This page tracks a search for the pressure that brings the density of Ti2MoN3 (Immm) to 6.79 g/cm³ within 0.01 g/cm³, with each run done in VASP at the PBE level. The settings open to us are 0, 4, 8 and 12 GPa, and no runs are possible in between.

The first run, at 0 GPa, gives 6.62 g/cm³. Our current value is too low. Physics points the way here: pressure raises the density. Following that, we moved to 8 GPa and obtained 6.79 g/cm³. With that, the result sits within the tolerance of the target, and the search closes after two runs.